The lattice parameter c of InB7P8 (Pmm2) should reach 11.682 Å within 0.005 Å. The pressure is varied to find the point. Method: PBE+D3(BJ), program: VASP 6.6.1. Calculations can be done for 0, 1.5, 3 and 6 GPa and for no other settings.

At 0 GPa, the first calculation gives 11.711 Å.
The result is too high. From physics, pressure usually shortens the lattice parameters. That points to 3 GPa as the next setting. 3 GPa gives 11.650 Å.
The last two points on a straight line give about 1.4 GPa for the target. The run goes to 1.5 GPa, the nearest option, and gives 11.679 Å.
This is close enough. The search is complete after three runs.